Finding a wanted electronic permittivity among crystals of three elements

This search asks which of 10 crystals of three elements reaches an electronic permittivity of 4.731, within 0.200. The electronic permittivity is computed for a single candidate at each step, with r2SCAN in the unnamed code.

For each candidate, the minimum direct gap is known from earlier calculations and appears below.

| candidate | structure | minimum direct gap (eV) |
|---|---|---|
| BaSr3O4 | Pm-3m | 2.932 |
| AgGaS2 | P3m1 | 1.518 |
| Cs3NbO8 | I-42m | 3.540 |
| Y2Si2Se7 | C2/m | 1.403 |
| Ca2MgO3 | P-3m1 | 5.176 |
| Ga6AsP5 | P3m1 | 1.420 |
| Al5InP6 | Pmm2 | 1.718 |
| TiGeO4 | I-4m2 | 3.057 |
| NaMgF3 | Pnma | 8.046 |
| GaAlN2 | P4/mmm | 2.918 |

Among crystals of three elements, a larger minimum direct gap has mostly gone with a lower electronic permittivity in earlier results, which helps us decide what to try.

We start with Al5InP6, whose electronic permittivity comes out as 7.658.

We need to come down, so we try a larger minimum direct gap: Cs3NbO8 at 3.540 eV, which gives 2.811.

From a straight line through the last two points, the target should sit at a minimum direct gap of about 2.818 eV. GaAlN2, at 2.918 eV, is the closest one left and gives 5.904.

The last two results, joined by a straight line, call for a minimum direct gap of about 3.154 eV. We take TiGeO4, the nearest remaining match at 3.057 eV, and get 4.857.

This is close enough, so the search ends with this crystal after four runs.